A scan over the share of Nb replaced by Bi to reach a wanted lattice parameter c for NbN (WC type)

Using Quantum ESPRESSO 7.5 with PBEsol, we search for the share of Nb replaced by Bi at which NbN (WC type) has a lattice parameter c of 2.86 Å, to within 0.01 Å. Runs can be done at 0, 5.56, 12.5 and 25 %, but not at any setting in between or beyond.

Our starting point is 5.56 %, which gives 2.89 Å. Since the result is too high and the direction is not yet known, we make a second run at 12.5 %. The result is 2.92 Å. Going this way did not help, so we try the other side at 0 % and get 2.86 Å. This lies within the tolerance, and we stop here after three runs.

The table below lists every run described above, in the order in which they were made.

```
share replaced (%)  c (Å)
5.56                 2.89
12.5                 2.92
0                    2.86
```